The ionisation energy of Ge (diamond) should come to 4.661 eV, within 0.010 eV. Runs with PBEsol in VASP 6.6.1 search for the thickness of a hydrogen-capped film with (111) faces that gives it. The structures were relaxed beforehand with PBE, a different method. We can run at 6.7, 10, 13.3 and 16.6 Å only.

At 13.3 Å, the first run gives 4.430 eV. The result is too low. To find the direction, a second run is made at 10 Å, which gives 4.507 eV. The last step moved toward the target but fell short, so the next run is at 6.7 Å, further on. It gives 4.654 eV. The target, 4.661 eV, is reached within tolerance, so the search ends here after three runs.

All runs described above, in the order they were made:

```
thickness (Å)  ionisation energy (eV)
13.3                            4.430
10                              4.507
6.7                             4.654
```